## Screening crystals that contain antimony by shear modulus

This entry searches 12 crystals that contain antimony for one with a shear modulus of 30.30 GPa, allowing 0.70 GPa. I calculate candidates in turn with PET-OMat-S, using UPET. Earlier calculations provide the mean nearest-neighbour distance for all candidates, listed here.

| candidate | structure | mean nearest-neighbour distance (Å) |
|---|---|---|
| SrCaCu2Sb2 | P-3m1 | 2.845 |
| Ga2In2SbAs3 | Pm | 2.567 |
| Al2Ga3Sb4P | Cm | 2.573 |
| InSb | I-4m2 | 3.070 |
| Al5GaSb3As3 | P3m1 | 2.549 |
| In4SbAs2P | P-42m | 2.668 |
| AlB2Sb2P | I-4m2 | 2.249 |
| GeSb | rock salt | 2.915 |
| In2SbP | R-3m | 2.855 |
| In4AuSb5 | Cm | 2.799 |
| Ga4SbAs2P | Cm | 2.460 |
| La6AlSb | P4/mmm | 3.522 |

Earlier results for crystals that contain antimony show that those with a larger mean nearest-neighbour distance mostly have a lower shear modulus. This guides the choice of the next candidate.

I start with AlB2Sb2P, which gives 40.26 GPa. Above target. The next choice is Al2Ga3Sb4P, with a larger mean nearest-neighbour distance of 2.573 Å, giving 30.50 GPa. That matches the target of 30.30 GPa, and the search stops after two runs.